Target: an electron affinity of 4.005 eV for PbBr2 (R-3m), within 0.005 eV. The number of layers is varied. Runs use HSE06 in the unnamed plane-wave code. Structures were relaxed with rVV10 before these calculations. Runs are available only at 1, 2, 3 and 5 layers.

The search starts at 2 layers. The result is 4.058 eV.

That is too high. One run does not show which way to go. A second run is made at 5 layers. It gives 4.094 eV.

The last step moved away from the target. A run on the other side, at 1 layer, gives 4.003 eV.

This is within the tolerance. The search ends.